I looked for the biaxial strain in the (0001) plane that brings the density of BaSrTi2O6 (R3m) to 5.57 g/cm³, within 0.01 g/cm³, using PET-OMAD-S in UPET. The calculations can only be done at -0.75, 0, +0.75 and +1.5 %. Any answer has to come from that set.

The first run, at 0 %, gives 5.63 g/cm³.

The value so far is too high. Since stretching a crystal usually lowers its density, the next setting to try is +0.75 %, which gave 5.56 g/cm³.

That's within the tolerance, so the search is done.